Calculations with PET-OMat-S in UPET are used to find which of 11 crystals that contain germanium has a Debye temperature of 314.60 K to within 10.00 K, treating one candidate at a time.

The following table gives, for each candidate, the mean nearest-neighbour distance taken from earlier calculations.

| candidate | structure | mean nearest-neighbour distance (Å) |
|---|---|---|
| Si7Ge4Sn | Cm | 2.420 |
| Si14GeC | P3m1 | 2.281 |
| Ge4SnTe4S | R3m | 2.823 |
| Ti2Co2SiGe | P-6 | 2.424 |
| ZrPdGe | half-Heusler | 2.673 |
| Ag2HgGeTe3Se | Ama2 | 2.645 |
| GeSn4Te5 | R-3m | 3.149 |
| Ge5Te3Se2 | R-3m | 2.921 |
| ZrHfSi3Ge | Cm | 2.603 |
| Ti4Ni4Si3Ge | Pm | 2.408 |
| VW2Si3Ge3 | I4mm | 2.611 |

The choice of the next candidate is guided by earlier results for crystals that contain germanium, in which a larger mean nearest-neighbour distance is mostly accompanied by a lower Debye temperature.

The first crystal taken up is Si7Ge4Sn, and its Debye temperature is found to be 425.33 K. The result lies above the target. Moving to a larger mean nearest-neighbour distance, the next candidate is ZrHfSi3Ge (2.603 Å), which gives 419.59 K. This is above the target, so a crystal with a larger mean nearest-neighbour distance is taken next. The choice is Ge4SnTe4S, whose mean nearest-neighbour distance is 2.823 Å, and it gives 191.96 K. The straight line defined by the two most recent results reaches the target at a mean nearest-neighbour distance near 2.704 Å. Accordingly, ZrPdGe is calculated next, its mean nearest-neighbour distance of 2.673 Å being the closest among those left. The result is 317.68 K. With this result inside the tolerance, the search identifies this crystal as the one sought.